**A screen of films with (010) faces for a chosen ionisation energy**

The task was to find a crystal with an ionisation energy of 4.084 eV, within 0.080 eV, among 12 films with (010) faces. Calculations used PBE+D3(BJ) in SIESTA, one crystal after another. A prior relaxation with PBEsol supplied the crystal structures.

Each candidate had a band gap from previous calculations. These values are listed below.

```
candidate        crystal structure    film  band gap (eV)
MgZn2CdO4(010)                  Cm   5.0 Å            1.7
AlGa2As3(010)                   Cm  18.1 Å            1.0
ZnCdHg4Se6(010)                 Cm  12.8 Å            0.8
Si3GeO8(010)                  Immm   9.0 Å            2.9
La2S2O(010)                   Pnma   8.1 Å            2.2
CsPbBr3(010)                  Pnma   9.1 Å            3.3
SiGeSnN4(010)               P2_1/m   7.8 Å            0.3
Si2GeN4(010)                P2_1/m   5.9 Å            1.6
Al4AsP3(010)                    Cm   3.9 Å            2.2
LiAuTe4(010)                  P2/c  13.1 Å            0.4
AlIn2P3(010)                  Imm2  12.2 Å            1.3
GaIn4AsP4(010)                  Cm   6.2 Å            0.6
```

The choice followed earlier results for films with (010) faces. In these, the ionisation energy was mostly higher where the band gap was larger. Al4AsP3(010) was calculated first. The ionisation energy was 5.746 eV. Above the target. A crystal with a smaller band gap was needed. We took LiAuTe4(010) (0.4 eV), which gave 4.097 eV. That result lay within the tolerance. This was the crystal looked for, found after two runs.